Tuning the mean nearest-neighbour distance of NiSi2 (fluorite) through the pressure

I ask at which pressure the mean nearest-neighbour distance of NiSi2 (fluorite) reaches 2.3489 Å, within 0.0010 Å, and answer this with PBE calculations in VASP. Only the settings 0, 1.5, 3 and 4.5 GPa could be computed, so the answer has to be chosen from among them.

At 0 GPa, the first calculation yields 2.3576 Å. At this point my result was too high. It is known that pressure usually brings the atoms closer together, so the next setting I chose was 1.5 GPa, and it yielded 2.3495 Å. The result agrees with 2.3489 Å within the tolerance, which concluded the search. In total I made two runs.